Which pressure gives SnS2 (CdI2 type) a density of 4.981 g/cm³, to within 0.030 g/cm³? This is determined by calculations with LDA in SIESTA. No settings other than 0, 1.5, 3, 4.5 and 6 GPa can be run.

Starting at 0 GPa gives 4.662 g/cm³. The search moves to 3 GPa, because the value is too low and pressure raises the density. At 3 GPa the result is 4.971 g/cm³. That meets the target of 4.981 g/cm³. Search complete.